# The in-plane stress of CeO2 (fluorite) as a function of biaxial strain in the (001) plane

We look for the biaxial strain in the (001) plane at which the in-plane stress of CeO2 (fluorite) reaches 3.7 GPa, within 0.4 GPa, using PBE+D3 in GPAW. Runs can only be done at -1, -0.5, +0.5 and +1 %.

We start at +0.5 % and obtain 1.9 GPa. So far the result is too low. Given that more stretching needs more tensile stress, +1 % is the natural next step, and it gives 3.7 GPa. The target of 3.7 GPa is thus met within the tolerance after two runs.